Among 12 crystals that contain tungsten, we looked for one with a formation energy of -0.49 eV/atom, within 0.02 eV/atom. The formation energy was calculated with PET-OMat-S in UPET, candidate by candidate. We started from earlier results. The table gives the mean nearest-neighbour distance for each candidate.

| candidate | structure | mean nearest-neighbour distance (Å) |
|---|---|---|
| NbW2 | Cmmm | 2.7636 |
| Nb6W | Fmmm | 2.8134 |
| AlW | WC type | 2.7729 |
| Ni3W4 | Fmm2 | 2.5347 |
| HfTa4W2C7 | R3m | 2.2190 |
| W6Mo | C2/m | 2.7536 |
| WMoN2 | Cc | 2.1749 |
| Al3WN4 | P2/m | 2.0389 |
| TiVWC2 | R3m | 2.0993 |
| Re2W5 | C2/m | 2.7102 |
| Hf2Fe8WMo | P3m1 | 2.5091 |
| Ti3Al6Ni2W | P2/m | 2.5664 |

The choice followed earlier results for crystals that contain tungsten. In these, the formation energy was mostly higher where the mean nearest-neighbour distance was larger. We started with W6Mo. It gave 0.00 eV/atom. Too high. The next candidate needed a smaller mean nearest-neighbour distance. HfTa4W2C7 had 2.2190 Å and gave -0.46 eV/atom. From the last two results, a straight line pointed to a mean nearest-neighbour distance near 2.1841 Å. We took WMoN2, whose mean nearest-neighbour distance was 2.1749 Å. It gave -0.39 eV/atom. Against the rule of thumb, WMoN2 took us further from the target. Clearly mean nearest-neighbour distance was not the only factor. The search continued. To bring the value down toward the target, we pick a crystal with a smaller mean nearest-neighbour distance, namely Al3WN4 with 2.0389 Å. It yields -0.71 eV/atom. A linear estimate placed the target at a mean nearest-neighbour distance of about 2.1324 Å. Among the remaining crystals, TiVWC2 was closest at 2.0993 Å. It came out at -0.49 eV/atom. That result lay within the tolerance. This was the crystal looked for, found after five runs.